The target is a band gap of 0.95 eV, within 0.06 eV, among 13 crystals of four elements. Each candidate's band gap is calculated in turn with PBE in VASP.

Below is the formation energy of each candidate, taken from earlier calculations.

| candidate | formation energy (eV/atom) |
|---|---|
| MgWH2O5 (P-1) | −1.97 |
| ZrCrMoN3 (P3m1) | −0.74 |
| Ba2ScVN4 (P4mm) | −1.05 |
| YScInN3 (Cmcm) | −1.06 |
| KYTeS (R3m) | −1.62 |
| AlCuW2O8 (P2) | −2.04 |
| ZnCdTeSe (I-4m2) | −0.53 |
| Al4Ni2IrRu (R-3m) | −0.73 |
| Al3CoPtRu (P4mm) | −0.77 |
| Nb2NiSnO8 (C2/m) | −2.01 |
| Pt2PbTeS2 (P-4m2) | −0.26 |
| Na2BiSbSe4 (Imma) | −0.69 |
| MgTiOs2C4 (P4mm) | 0.45 |

In earlier results for crystals of four elements, the band gap was mostly smaller where the formation energy was higher. I took this as the guide for the search. For ZnCdTeSe, the first candidate, the result is 0.26 eV. Since the value is too low, the next choice is YScInN3, whose formation energy is lower at −1.06 eV/atom. The result is 0.97 eV. So this crystal is the one that was wanted, and no further candidates need to be checked.